### Finding the biaxial strain in the (100) plane at which Ta3Nb2VN6 (Pm) has the required mean nearest-neighbour distance

The aim is to find the biaxial strain in the (100) plane at which the mean nearest-neighbour distance of Ta3Nb2VN6 (Pm) comes to 2.184 Å, within 0.002 Å, using PET-OMat-S calculations in UPET 0.3.1. The accessible settings are limited to -3, -2, -1 and 0 %, and no intermediate values can be run.

A first run at −2 % yields 2.153 Å.

It is known that stretching a crystal usually moves its atoms apart. With the current value too low, the search moves to 0 %, and the run returns 2.183 Å. Here the result falls within the tolerance, which concludes the search.